**Young's modulus screening of crystals of space group Cm against a target value**

Which of 9 crystals of space group Cm has a Young's modulus of 82.0 GPa, within 8.0 GPa? To answer this, candidates are calculated one after another using MACE-MPA-0 in MACE.

Earlier calculations give the following values of volume per atom for the candidates.

```
candidate	volume per atom (Å³)
Hg4Se3S	30.07
MgSn5O6	18.74
NiRh2Te4	22.09
TaVN	12.16
Zn3Cd5S8	23.83
ZnCdHg2S4	25.00
MgZn6CdO8	12.88
NbReSi2Ge2	14.49
Ni5Cu	11.05
```

Previous results show a tendency, within crystals of space group Cm, for a larger volume per atom to go with a lower Young's modulus. This informs the order in which candidates are examined. The first candidate is NbReSi2Ge2, whose Young's modulus comes out at 279.6 GPa. With the value above the target, a candidate with a larger volume per atom is needed, and Hg4Se3S (30.07 Å³) gives 33.8 GPa. A straight line through the two most recent results gives an estimated volume per atom of 27.01 Å³ for the target. ZnCdHg2S4, whose volume per atom of 25.00 Å³ is the nearest available, gives 47.6 GPa. With the value below the target, a candidate with a smaller volume per atom is needed, and NiRh2Te4 (22.09 Å³) gives 81.3 GPa. This is the crystal that was sought, and the search ends here.